The density of Ta2WCN2 (Amm2) is to be brought to 14.571 g/cm³, within 0.030 g/cm³, by a suitable choice of biaxial strain in the (100) plane. The calculations use PBE in the unnamed plane-wave code. For this question the available settings are 0, +0.8, +1.6 and +2.4 %. No other values can be computed.

The search starts at +0.8 %, with a result of 14.786 g/cm³. It is known that stretching a crystal usually lowers its density. As the value obtained so far is too high, the search moves to +2.4 %, and the result there is 14.399 g/cm³. A straight line through the last two runs reaches the target at about +1.69 %. The nearest available setting is +1.6 %, which gives 14.591 g/cm³. Since this falls within the tolerance, the search is complete after three runs.

For reference, all of these runs are collected in the following table in the order they were carried out.

| strain (%) | density (g/cm³) |
|---|---|
| 0.8 | 14.786 |
| 2.4 | 14.399 |
| 1.6 | 14.591 |